The aim is to find, among 8 crystals that contain aluminium, a crystal whose formation energy is −0.565 eV/atom within 0.060 eV/atom. We calculate one candidate after another, using vdW-DF-cx in SIESTA 5.4.2.

The following table summarises what earlier calculations tell us about the volume per atom of each candidate.

```
candidate   structure  volume per atom (Å³)
AlGa2As2P          Cm                22.634
Al5Sb3As2         R3m                27.232
Al2GaInO6          R3                10.034
LiZrAlPd        F-43m                15.906
KAl2TlCl8        Cmmm                25.512
CaAl2S4        spinel                21.169
Al2In2SbP3       Amm2                25.403
Sc2AlSb3        P-6m2                25.051
```

Within crystals that contain aluminium, earlier results show the volumes per atom and formation energies mostly rising together, with a larger volume per atom usually meaning a higher formation energy. This is what guides our choice.

1. The first candidate is Al5Sb3As2, and its formation energy comes out as −0.245 eV/atom.
2. Too high, so we move to a smaller volume per atom and try Sc2AlSb3 (25.051 Å³). Its result is −0.552 eV/atom.

Its value matches the target of −0.565 eV/atom within the tolerance, so this is the crystal the search was meant to find.